Goal: find the thickness of a film with (001) faces at which the density of states near the Fermi level of PtRu2 (Immm) is 1.47 states/eV per atom, give or take 0.02 states/eV per atom. The calculations are done with PBE in VASP 6.6.1. Runs can only be done at the following settings: 4.1, 8.3, 12.4 and 16.5 Å.

The first result, at 4.1 Å, is 1.78 states/eV per atom. The first run already used the setting at one end of the range, and the result came out too high. That leaves only the settings on one side, so the next run uses 8.3 Å, which gives 1.73 states/eV per atom. That moved in the right direction, just not far enough. The next run is at 12.4 Å, with a result of 1.47 states/eV per atom. That lands within the tolerance, so we are done after three runs.